Runs with PBEsol in Quantum ESPRESSO 7.5 search for the share of Na replaced by K that brings the longitudinal speed of sound of NaF (rock salt) to 4.82 km/s, within 0.04 km/s. Runs are possible only at 0, 25, 50, 75 and 100 %.

The first run, at 50 %, gives 5.13 km/s. Above target. A second run at 25 % is needed to see the direction, and it gives 5.38 km/s. The last two results, joined by a straight line, point to about 81 %. At 75 %, the closest setting, the value is 4.93 km/s. That step moved toward the target, not far enough. A run at 100 % yields 4.75 km/s. With 75 % and 100 % adjacent and the target of 4.82 km/s between their results, the search can go no further. Each misses the tolerance. The closer one is 100 %, giving 4.75 km/s. A line through both results meets the target at about 90 %.